Here's the question. At what biaxial strain in the (001) plane does the volume per atom of SiGeSn2O8 (Cmm2) reach 10.93 Å³, within 0.02 Å³? We answer it with MACE-MPA-0 calculations in MACE. Runs are possible at -1, 0, +1 and +2 %. That's the full list.

Start with 0 %. It comes out at 10.62 Å³. So far the value is too low. We know that stretching a crystal usually gives it more volume. So the next setting is +2 %. It gives 10.92 Å³. This one is within the tolerance. So we are finished. It took two runs.